HfSi2Ge3N8 (Pm): which share of Ge replaced by Zr gives a density of 5.19 g/cm³, to within 0.02 g/cm³? Calculations with PBE in VASP should answer this. Only 0, 33.3, 66.7 and 100 % can be run, and nothing else is available.

The first calculation, at 100 %, comes out at 5.04 g/cm³.

A value below the target at the end of the range leaves only one direction open. The run with 33.3 % comes next and gives 5.15 g/cm³.

The last two runs, joined by a straight line, meet the target at roughly 9 %. Using 0 %, the nearest available, gives 5.27 g/cm³.

The target of 5.19 g/cm³ lies between the results of the neighbouring settings 0 % and 33.3 %. Both fall outside tolerance, so the search stops here. 33.3 % is the nearer, at 5.15 g/cm³. A straight line between them meets the target at roughly 22 %.